Which of these 13 crystals of space group Cm reaches a minimum direct gap of 0.756 eV, to within 0.100 eV? To find out, we run PBE calculations in CP2K, one crystal after another. The structures used here were relaxed beforehand with r2SCAN. We already have the mean atomic mass of all candidates. Here it is:

| candidate | mean atomic mass (u) |
|---|---|
| Al3Ga3Sb2As4 | 69.44 |
| Al3Ga3Sb4As2 | 77.25 |
| ZnCdHgTe3 | 126.86 |
| Sc2GaIn2N5 | 45.93 |
| Ti2SnPb3O9 | 65.34 |
| Sc3Al2GaN6 | 28.55 |
| Zr3Hf3N4O6 | 60.07 |
| Si5SnC6 | 27.60 |
| ScAlIn2N4 | 44.70 |
| MgZr2ZnO6 | 36.81 |
| YSc3Al2N6 | 30.15 |
| La5LuO9 | 67.57 |
| Al2Ga2InAs5 | 68.28 |

Previous results for crystals of space group Cm show minimum direct gap mostly decreasing as mean atomic mass increases, so the candidates are chosen with that in mind. The first candidate is Al3Ga3Sb2As4, and its minimum direct gap comes out at 0.627 eV. The result is below the target. Next is Ti2SnPb3O9, whose mean atomic mass is lower at 65.34 u, and it comes out at 2.538 eV. Too high, so we pick a candidate with a higher mean atomic mass. Al2Ga2InAs5 has 68.28 u and gives 0.750 eV. That matches 0.756 eV within the tolerance, so this crystal is the one, found after three runs.